Which biaxial strain in the (001) plane brings the strain normal to the plane of Cu3Ag3Sn2 (Pmm2) to 3.009 %? We accept results within 0.300 %. Each run is done with VASP at the r2SCAN level. Runs are only possible at -2, -1, +1 and +2 %.

We start at +1 %. The result is −1.258 %.

The last result is too low. The relevant physics is that a crystal that is stretched in a plane usually gets thinner across it. −2 % lies on the side this suggests. Its result is 2.835 %.

The result falls within the tolerance. The search is done, with two runs in total.